### Searching crystals of space group C2/m for a given volume per atom

Using LDA in VASP 6.6.1, I calculate the volume per atom of 13 crystals of space group C2/m one by one until one comes to 39.66 Å³, within 0.70 Å³. The following table gives the known mean atomic mass of every candidate.

```
candidate	mean atomic mass (u)
CoNi2Ru	69.3
Ge3Pb	106.3
La2AlGaSe6	84.8
Ni2PdPtO4	60.4
In2Ge2O7	44.3
YI3	117.4
Sc2Ti2O7	27.1
TiIr3O8	62.7
SnSeS	76.6
HfNb5N6	60.6
Zr2SiGeO8	34.3
TiNbAl6	37.8
La2LuAlO6	57.6
```

Earlier results for crystals of space group C2/m show that those with a higher mean atomic mass mostly have a larger volume per atom. I use this to choose the next candidate.

I begin the search with HfNb5N6 and obtain 10.50 Å³. This is too low, so I take a crystal with a higher mean atomic mass next: YI3, whose mean atomic mass is 117.4 u. It gives 39.39 Å³. This is the crystal I was looking for, so the search ends after two runs.